**Picking out one of the crystals that contain oxygen by its density**

Here we search 14 crystals that contain oxygen for one whose density comes to 7.4 g/cm³ within 0.2 g/cm³. Calculations with rSCAN in VASP 6.6.1 are run for one candidate at a time. Here are the candidates with their mean atomic mass, which is known in advance.

| candidate | structure | mean atomic mass (u) |
|---|---|---|
| Li2AlGaO4 | Pmn2_1 | 22 |
| KAlSiO4 | P31c | 23 |
| Ba2ScNbO6 | P4/mmm | 51 |
| AlBiO3 | R3m | 57 |
| MgO | rock salt | 20 |
| TaO2 | P4_2/mnm | 71 |
| Ba4CdO5 | I4/m | 74 |
| Li5TaO5 | C2/m | 27 |
| Zr2SnPb3O9 | Amm2 | 71 |
| V2Si2O7 | Fd-3m | 25 |
| MgZnNi4O8 | I-4 | 32 |
| La2ScAlO6 | R-3 | 45 |
| SnSiO4 | P2_1 | 35 |
| Sr2NbSnO6 | P4/mmm | 48 |

Among crystals that contain oxygen, earlier results show that the density is mostly higher when the mean atomic mass is higher. This guided which candidate we tried. We start with La2ScAlO6. Its density is 6.2 g/cm³. We need to bring the value up, so the next crystal should have a higher mean atomic mass. We pick AlBiO3 (57 u) and get 7.4 g/cm³. That matches the target of 7.4 g/cm³, and so this crystal is the one sought. The search took two runs in total.